This search varies the biaxial strain in its plane for MoSeS (single layer). The target film height is 3.314 Å, within 0.006 Å. Each run is a calculation with PET-OMAD-S in UPET. Calculations can be done at -2, -1, 0, +1 and +2 % and at no other setting.

Run 1 is at 0 %. It gives 3.372 Å.

Above the target. One point gives no direction. Second run at +2 %: 3.317 Å. This matches 3.314 Å within the tolerance. The search stops after two runs.